### Identifying a crystal with a given minimum direct gap among crystals of three elements

Among 13 crystals of three elements, the crystal with a minimum direct gap of 0.593 eV, within 0.060 eV, was searched for by calculating candidates individually with HSEsol in VASP. The geometries were taken from earlier relaxations performed with r2SCAN+D3(BJ).

The mean atomic mass, which is already known for every candidate, is listed below.

\begin{tabular}{lr}
\hline
candidate & mean atomic mass (u) \\
\hline
ZnIn2S4 (P6\_3mc) & 60.5 \\
MoTeSe (Pmn2\_1) & 100.8 \\
BiSb5Te9 (Cm) & 131.1 \\
Ga2TeSe (P-6m2) & 86.5 \\
W4Se5S3 (Cm) & 102.2 \\
In2TeSe (P-6m2) & 109.1 \\
Bi2Te2S (R-3m) & 141.0 \\
NbBiC2 (P6\_3mc) & 81.5 \\
BiSbTe3 (R3m) & 142.7 \\
Sb4Te5Se (P2/m) & 120.4 \\
Zn2SO4 (P2/c) & 32.4 \\
Al2TeSe (P-6m2) & 65.1 \\
HfPtS4 (P2/m) & 83.6 \\
\hline
\end{tabular}

The selection relied on a trend seen in earlier results for crystals of three elements, in which a higher mean atomic mass usually accompanies a smaller minimum direct gap.

The initial candidate was ZnIn2S4, whose minimum direct gap came out at 1.089 eV. To lower the value, a candidate with a higher mean atomic mass was selected. NbBiC2, with 81.5 u, gave 1.717 eV. NbBiC2 did not follow the expected trend and moved the result away from the target. Since the mean atomic mass evidently does not account for everything, further candidates were calculated. Since the value was too high, Sb4Te5Se was calculated next, its mean atomic mass of 120.4 u being higher. The result was 0.266 eV. Linear estimation from the two most recent results points to a mean atomic mass of about 111.6 u. Among the remaining crystals, In2TeSe, with 109.1 u, is closest and gave 0.591 eV. This crystal thus satisfies the target of 0.593 eV and concludes the search.